# Finding the biaxial strain in the (0001) plane that gives AcN (wurtzite) a chosen mean nearest-neighbour distance

For AcN (wurtzite), I searched for the biaxial strain in the (0001) plane that gives a mean nearest-neighbour distance of 2.5083 Å within 0.0010 Å, using calculations with LDA in the unnamed code. The settings available to me were -0.75, 0, +0.75 and +1.5 %, and no others.

I started at 0 % and got 2.5007 Å. The value so far was too low. Since stretching a crystal usually moves its atoms apart, I moved to +1.5 %, which gave 2.5153 Å. I drew a straight line through my last two results, which crosses the target near +0.78 %. The nearest setting available was +0.75 %, giving 2.5088 Å. That is close enough to the target of 2.5083 Å, and the search ended after three runs.